Among crystals that contain tin: a crystal with a target band gap

The search is among 13 crystals that contain tin. The target is a band gap of 2.22 eV, within 0.10 eV. Calculations are made singly, with r2SCAN in VASP.

Values of volume per atom from earlier calculations are available for all candidates. They are shown here.

| candidate | volume per atom (Å³) |
|---|---|
| Sn3P4 (P-43m) | 25.249 |
| CdGe2SnO7 (C2) | 12.960 |
| HfSiGeSnO8 (Cmm2) | 10.388 |
| SrSnO3 (Pnma) | 13.328 |
| CdSnSb2 (P-4m2) | 34.960 |
| Si3Ge12Sn (Pm) | 22.941 |
| ZnHgSnTe3 (Cm) | 34.870 |
| Ca3HfSnO7 (I4mm) | 13.628 |
| TiSnO4 (P-42_1m) | 11.310 |
| MnPtSn (half-Heusler) | 19.945 |
| Ag2SnBr6 (Fm-3m) | 29.918 |
| InSn (P4/mmm) | 26.930 |
| ZrSn2Pb3O9 (P4/mmm) | 13.875 |

Earlier results are available for crystals that contain tin. They show that those with a larger volume per atom mostly have a smaller band gap, and the candidates are chosen accordingly.

The search begins with InSn. It gives 0.00 eV.

The value is too low. The next candidate, TiSnO4, has a smaller volume per atom (11.310 Å³). For it, 2.23 eV is obtained.

The crystal sought has therefore been found.